Screening crystals of space group Cm for a target formation energy

Among 9 crystals of space group Cm, the aim is a formation energy of -0.24 eV/atom within 0.04 eV/atom. Candidates are calculated one after another with PBEsol in the unnamed plane-wave code. Listed below is the volume per atom for each candidate, as found in earlier calculations.

| candidate | volume per atom (Å³) |
|---|---|
| Ta5WN6 | 11.1 |
| CdCu2SnSeS3 | 21.5 |
| Al4AsP3 | 21.0 |
| Ag10P2S8I3Cl | 22.2 |
| AlGa2In2P5 | 22.2 |
| LuAlGa2O6 | 11.8 |
| CdCoTeSe | 25.5 |
| Ta3WSi4Ge4 | 14.9 |
| ZrV3Si8 | 13.6 |

Guiding the choice is a trend seen in earlier results for crystals of space group Cm: a larger volume per atom mostly goes with a higher formation energy.

For LuAlGa2O6, the first candidate, the result is -2.53 eV/atom. For Ag10P2S8I3Cl, chosen for its larger volume per atom of 22.2 Å³ after a result that was too low, the calculation gives -0.25 eV/atom. The target of -0.24 eV/atom is met within the tolerance by this crystal, and no further candidates are needed.